# The shear modulus of crystals that contain carbon and the search for a target value

This part of the report searches 14 crystals that contain carbon for one with a shear modulus of 46.82 GPa, within 8.00 GPa, and the shear modulus of each candidate is calculated in turn with PBE in CP2K. For each of the candidates, the volume per atom had already been calculated previously, and the values are listed below.

```
candidate        volume per atom (Å³)
LiCSN (P6_3mc)                   21.4
TaMoC2 (P4/mmm)                  10.7
NbAlC2 (P4/mmm)                  10.5
GePb2C (P-4m2)                   25.9
GeC7 (P-43m)                      7.2
TaV3C4 (Pm-3m)                    9.7
Ge7C (P3m1)                      21.1
HfNbCN (P4/mmm)                  11.4
ZrSiCN (P4/mmm)                  11.2
HfTiC2 (P4/mmm)                  11.3
WSiC2 (P6_3mc)                   11.7
Ta2SiC (P4/mmm)                  14.0
Ta3AlC4 (Cmmm)                   10.7
Ge7C (P-43m)                     20.8
```

Among crystals that contain carbon, previous results suggest that when the volume per atom is larger, the shear modulus is mostly lower, so this relation was used to select candidates. The first calculation was done for ZrSiCN, and the result is 149.84 GPa. As this is too high, a crystal with a larger volume per atom was needed, so Ge7C (P-43m) (volume per atom of 20.8 Å³) came next and gave 48.15 GPa. This is close enough to the target of 46.82 GPa, so this crystal is the one that was sought, found after two runs.